### Worked solution: a target density of states at the Fermi level among crystals with the rock-salt structure

Problem: which of 8 crystals with the rock-salt structure has a density of states at the Fermi level of 0.623 states/eV per atom, within 0.010 states/eV per atom? I calculate the density of states at the Fermi level with revPBE in SIESTA, one candidate at a time. Here is the volume per atom of each candidate as known from earlier calculations.

```
candidate  volume per atom (Å³)
NiS                      13.417
TaC                      11.319
SiPb                     26.101
TiSi                     16.847
NbC                      11.395
SiSn                     23.356
SiGe                     18.662
InSi                     23.202
```

I choose using a trend from earlier results for crystals with the rock-salt structure: where the volume per atom is larger, the density of states at the Fermi level is mostly higher as well. I begin with InSi and get a density of states at the Fermi level of 0.532 states/eV per atom. Since that falls short, I pick SiPb, with the larger volume per atom of 26.101 Å³. Its result is 0.619 states/eV per atom. This is the crystal I was looking for, found after two runs.